## Finding the strain along [1-100] under uniaxial stress that gives Sc2TaBiN4 (P-6m2) a chosen volume per atom

We want to know at which strain along [1-100] under uniaxial stress the volume per atom of Sc2TaBiN4 (P-6m2) comes to 12.084 Å³, allowing a deviation of 0.020 Å³. Calculations with PET-OMAD-S in UPET give the answer. The runs can only be made at the following settings: -3, -1.5, 0, +1.5 and +3 %.

A first calculation at 0 % yields 11.993 Å³. We know that stretching a crystal usually gives it more volume. With the current value too low, this points to +3 % as the next setting, which gives 12.194 Å³. From the last two runs, a linear estimate gives about +1.4 %. The run at +1.5 %, the nearest setting available, yields 12.090 Å³. This meets the tolerance, and the search finishes.